Task: determine the biaxial strain in the (0001) plane for which the minimum optical phonon frequency of GaInP2 (R3m) equals 55.46 cm⁻¹ to within 0.50 cm⁻¹, using PET-OMAD-S calculations in UPET. The available settings are -2, -1, 0, +1 and +2 %. Runs cannot be performed anywhere else.

The first run, at 0 %, gives 56.63 cm⁻¹.

Too high, but the direction cannot be judged from one point. A second run at -1 % gives 55.36 cm⁻¹.

That is close enough to the target, so we stop here.

By interpolation, the setting for exactly 55.46 cm⁻¹ is about -0.92 %.